Search over biaxial strain in the (001) plane for the band gap of ScAlN2 (I4_1/amd)

Target for ScAlN2 (I4_1/amd): band gap of 0.92 eV, tolerance 0.01 eV. The setting varied is biaxial strain in the (001) plane. Calculations use PBEsol in CP2K 2026.2. Only -0.8, 0, +0.8 and +1.6 % are open for calculation.

The starting run, at 0 %, yields 0.85 eV.

Below target. One run does not show which way to go, so +1.6 % is tried next: 0.92 eV. This result is close enough to 0.92 eV, and the search ends.